At which strain along [010] under uniaxial stress does the mean nearest-neighbour distance of ZnSiO3 (Imm2) reach 1.7986 Å, give or take 0.0010 Å? Calculations with rigid-ion Morse in LAMMPS can answer that. Results can be obtained for -3, -2, -1 and 0 % and nothing in between.

A first calculation at 0 % yields 1.8196 Å. With the current value too high, we can use a simple physical fact. Stretching a crystal usually moves its atoms apart. Following this, the search moves to -2 % and obtains 1.8053 Å. The linear estimate from the last two runs is about -2.9 %. The nearest setting to that is -3 %, and the run there gives 1.7986 Å. That is close enough, and the search ends.